At which biaxial strain in the (010) plane does RhRu (C2) reach a strain normal to the plane of -0.6 %, within 0.1 %? PET-OMAD-S calculations in UPET answer this. Only the settings -1, -0.5, +0.5 and +1 % are available for runs.

Start at -1 %, which gives 0.7 %. A crystal that is stretched in a plane usually gets thinner across it. With the value too high, the search moves to +0.5 %, which gives -0.3 %.

A linear estimate puts the target at about +0.95 %, so +1 % is next and gives -0.7 %. This lies within the tolerance. Done after three runs.